The question here is at which strain along [001] under uniaxial stress the transverse strain of CuAg (P4/mmm) reaches -0.650 %, within 0.100 %, and we answer it with PET-OMAD-S calculations in UPET. What we have to work with is a fixed set of settings, namely -3, -1.5, +1.5 and +3 %.

Beginning at -3 %, the result is 1.493 %. The value so far is too high, and since a crystal that is stretched in one direction usually shrinks across it, the next setting to try is +1.5 %, which gives -0.581 %. This lands close enough to -0.650 %, so we are done after two runs.